Dependence of the band gap of Cu3N (Pm-3m) on the isotropic strain

Which isotropic strain brings the band gap of Cu3N (Pm-3m) to 0.30 eV, within 0.01 eV, was established by successive PBEsol calculations with the unnamed code. Calculations are available only at 0, +0.6, +1.2, +1.8, +2.4 and +3 %, so the search is confined to these settings.

The value obtained at 0 %, the starting point, is 0.00 eV. With the first run placed at one end of the range of settings and its result too low, the remaining candidates all lay on one side, and the following run, at +1.8 %, gave 0.19 eV. From the last two runs, a linear estimate puts the target at roughly +2.84 %. The closest setting that can be used is +3 %, where the value is 0.30 eV. That result falls within the tolerance, which brought the search to an end.